Finding the pressure that gives H12C22SN2O2 (P-1) a chosen minimum direct gap

The question here is at which pressure the minimum direct gap of H12C22SN2O2 (P-1) reaches 0.63 eV, within 0.02 eV. I answered it with TM calculations in VASP. The structures used here come from an earlier relaxation with rVV10. The calculations can only be done at 0, 1, 2, 3 and 4 GPa.

A first run is made at 3 GPa. It gives 0.69 eV. This value is too high. One run does not show which way to go. So a second run is made at 1 GPa. It gives 0.87 eV.

Following a straight line through the last two points, the target lies near 3.7 GPa. The next run is therefore at 4 GPa. It gives 0.63 eV. The target of 0.63 eV is met within the tolerance. The search took three runs.